This search looked for a crystal among 16 crystals of space group Cm whose band gap was 0.5 eV to within 0.1 eV. Each candidate was calculated separately with r2SCAN in VASP. All structures used here had been relaxed beforehand with PBE. Each candidate is listed below with its mean atomic mass, which was known before the search.

<table>
<tr><th>candidate</th><th>mean atomic mass (u)</th></tr>
<tr><td>Al12SbAs8P3</td><td>47.41</td></tr>
<tr><td>GaInSb2</td><td>107.02</td></tr>
<tr><td>YAl3N4</td><td>28.23</td></tr>
<tr><td>ScAlGaInSe6</td><td>73.03</td></tr>
<tr><td>Zn5CdO6</td><td>44.61</td></tr>
<tr><td>YGaN2</td><td>46.66</td></tr>
<tr><td>Ga5InAs5P</td><td>72.42</td></tr>
<tr><td>Al3GaIn2N6</td><td>38.70</td></tr>
<tr><td>Y2ScNbO7</td><td>38.88</td></tr>
<tr><td>Sc2AlGaN4</td><td>30.33</td></tr>
<tr><td>TaNb2VC2</td><td>73.62</td></tr>
<tr><td>Ni3Sn3Sb</td><td>93.42</td></tr>
<tr><td>Cd8Te3Se5</td><td>104.81</td></tr>
<tr><td>ZrTi3O8</td><td>30.23</td></tr>
<tr><td>Hf2Ta3MoC6</td><td>88.99</td></tr>
<tr><td>Ti2Nb3VN6</td><td>42.45</td></tr>
</table>

Among crystals of space group Cm, a higher mean atomic mass had mostly gone with a smaller band gap in earlier results, and the choice was guided by this. The search began with Sc2AlGaN4, whose band gap came out as 1.5 eV. Since the last result exceeded the target, Al12SbAs8P3 was tried next, as its mean atomic mass of 47.41 u was higher. It gave 1.7 eV. Contrary to the rule of thumb, Al12SbAs8P3 moved the result away from the target. This showed that mean atomic mass alone did not decide the outcome, and the search went on. Being too high, the value called for a crystal with a higher mean atomic mass. Ga5InAs5P, at 72.42 u, was chosen and gave 0.5 eV. This crystal was within the tolerance of the target, and the search ended after three runs.